BaTiV2O8 (I-4m2): the pressure that gives a minimum direct gap of 1.55 eV within 0.01 eV is sought. Each run uses LDA in ABINIT. Runs are possible only at 0, 1.5, 3 and 6 GPa.

First run at 0 GPa gives 1.52 eV. Run one sat at the edge of the available settings and came out too low. With one side left to search, 3 GPa is next. Result: 1.57 eV. Drawing a line through the last two results gives about 1.8 GPa. At 1.5 GPa the result is 1.54 eV. The target is met within tolerance after three runs. No further runs.